Candidates are drawn from 10 sheets that contain iodine, and for each in turn the density of states near the Fermi level is calculated with PBEsol in VASP. The aim is a value of 1.27 states/eV per atom, within 0.04 states/eV per atom. Earlier calculations give the mean nearest-neighbour distance of every candidate, as set out in the following table.

```
candidate,mean nearest-neighbour distance (Å)
Y2CIBrN,2.176
CoI2,2.608
SbI2,3.270
CoPd5I2,2.677
CuI2,2.720
Lu2CIBrN,2.137
La2CIBrN,2.279
LaNdI4,3.315
Fe2AsI,2.469
CrCoS2I2,2.392
```

In earlier results for sheets that contain iodine, those with a larger mean nearest-neighbour distance have mostly shown a higher density of states near the Fermi level. The search makes use of this.

Fe2AsI is taken first. Its density of states near the Fermi level is 0.70 states/eV per atom. The value lies below the target, so CuI2, whose mean nearest-neighbour distance of 2.720 Å is larger, is calculated next, giving 1.25 states/eV per atom. That result is within the tolerance, and this crystal is therefore the one sought.